## Which strain along [0001] under uniaxial stress gives AlGa2InSe6 (R3) the density we want?

The task is to find the strain along [0001] under uniaxial stress at which AlGa2InSe6 (R3) has a density of 5.701 g/cm³, within 0.006 g/cm³, using PBEsol calculations in VASP. The calculations can only be run at a fixed set of settings: -3, -2, -1 and 0 %.

At 0 %, the starting point, the result is 5.689 g/cm³. The result so far is too low, and physics points the way: stretching a crystal usually lowers its density. Moving accordingly to −2 % gives 5.746 g/cm³. With the target somewhere between the runs at −2 % and 0 %, a calculation at −1 % follows and yields 5.718 g/cm³. Neither −1 % nor 0 % lands within the tolerance, although these neighbouring settings give results on either side of 5.701 g/cm³. The nearer one is 0 %, with 5.689 g/cm³. Interpolating in a straight line, the target would be reached at about −0.4 %.

All the runs mentioned so far appear in the table below, listed in the order in which they were made.

\begin{tabular}{lr}
\hline
strain (\%) & density (g/cm³) \\
\hline
0 & 5.689 \\
-2 & 5.746 \\
-1 & 5.718 \\
\hline
\end{tabular}